**Crystals of space group P-4m2: looking for a chosen band gap**

The aim is to find, among 10 crystals of space group P-4m2, one whose band gap is 4.3 eV to within 0.1 eV. Each candidate is calculated in turn with mBJ, using VASP 6.6.1. The crystal structures used here had been relaxed beforehand with PBEsol. We already have the mean atomic mass for all candidates, as listed below.

```
candidate  mean atomic mass (u)
ScInN2                     46.9
ScTaO4                     48.3
Pb2TeSe                   155.2
Hg2TeSe                   151.9
HgCdSe2                   117.7
Hf2SiGeO8                  48.8
Zn2TeSe                    84.3
Cd2TeSe                   107.8
Zr2HfTiO8                  44.7
LuTaO4                     70.0
```

Among crystals of space group P-4m2, a higher mean atomic mass has mostly gone with a smaller band gap in earlier results. We use that to guide the choice. First up is Pb2TeSe, with a band gap of 0.9 eV. Too low a value calls for a lower mean atomic mass. The candidate Hf2SiGeO8, with 48.8 u, is calculated next and gives 4.3 eV. The calculation for Hf2SiGeO8 gives 4.3 eV and meets the target. The search took two runs.